Calculations with PBEsol in VASP 6.6.1 locate the pressure that brings the elastic constant C11 of Li2S (antifluorite) to 165 GPa, within 4 GPa. The computed data cover only the settings 0, 5, 10, 15 and 20 GPa.

The search starts at 0 GPa, with 86 GPa. Since the result at the extreme setting was already too low, the search continues on the one remaining side with 10 GPa, which gives 127 GPa. A straight line through the last two runs reaches the target at about 19.3 GPa, and the nearest available setting, 20 GPa, gives 162 GPa. The target of 165 GPa is thus met within the tolerance.